# Finding the pressure that gives CsCl (CsCl type) a chosen density

For CsCl (CsCl type), the density is to reach 4.366 g/cm³, within 0.020 g/cm³. The pressure needed for this is found with PBEsol calculations in Quantum ESPRESSO 7.5. Runs are available only at 0, 0.5, 1, 1.5 and 2 GPa.

The search starts at 0 GPa. This gives 4.169 g/cm³. The result so far is too low. Since pressure raises the density, the next setting is 0.5 GPa. It gives 4.275 g/cm³. A straight line through the last two runs reaches the target at about 0.93 GPa. The nearest setting available is 1 GPa. It gives 4.372 g/cm³. This meets the target of 4.366 g/cm³ within the tolerance. The search is complete.